Here, 15 crystals of space group P6_3/mmc are candidates, and the task is to find one whose density is 2.163 g/cm³, within 0.400 g/cm³. Density is calculated for each in turn with PBE+D3(BJ) in VASP. The mean atomic mass of each candidate is already known and is listed below.

```
candidate,mean atomic mass (u)
HfB4,44.3
Li,6.9
Rh,102.9
GaSe,74.3
Hg,200.6
Pb,207.2
Mg,24.3
TiAs,61.4
As2Te,92.5
Cu,63.5
PtS2,86.4
GeCl2,47.8
La,138.9
Ge,72.6
Cs,132.9
```

For crystals of space group P6_3/mmc, earlier results indicate that the density is mostly higher where the mean atomic mass is higher, which informs the choice of candidate.

1. Starting with Li, the density comes out as 0.629 g/cm³.
2. Mg follows, as its mean atomic mass of 24.3 u is higher and the last result was too low. The result is 1.859 g/cm³.

That value lies within the tolerance, and the search among crystals ends here after two runs.